Calculations with PET-OMAD-S in UPET are used to identify, among 9 crystals that contain titanium, a crystal with a transverse speed of sound of 3.485 km/s, within 0.080 km/s. Candidates are taken one at a time.

Values of mean nearest-neighbour distance from earlier calculations are available for all candidates and are given below.

| candidate | mean nearest-neighbour distance (Å) |
|---|---|
| TiTaAl2Ru4 (R-3m) | 2.61 |
| TiRu (CsCl type) | 2.64 |
| Ti5NbAl2C4 (P3m1) | 2.23 |
| TiTaMo2 (Heusler) | 2.74 |
| TiInCu2 (Heusler) | 2.67 |
| Ti2PtW (P4/mmm) | 2.70 |
| Ti2TaSi6 (C222) | 2.54 |
| CdTiO3 (R-3) | 1.94 |
| Ti10SiGe5 (Amm2) | 2.56 |

For crystals that contain titanium, a larger mean nearest-neighbour distance has in earlier results usually been accompanied by a lower transverse speed of sound. The next candidate was selected accordingly.

Starting with Ti2PtW, the calculated value is 2.335 km/s. This result is too low, so a crystal with a smaller mean nearest-neighbour distance is taken next: Ti2TaSi6, with 2.54 Å. It gives 4.251 km/s. From the last two results, a linear estimate gives a mean nearest-neighbour distance of roughly 2.60 Å. The nearest remaining candidate, TiTaAl2Ru4, has 2.61 Å and gives 3.342 km/s. The result lies below the target, so Ti10SiGe5, whose mean nearest-neighbour distance is smaller at 2.56 Å, is calculated next. It yields 3.506 km/s. This crystal is therefore the one sought.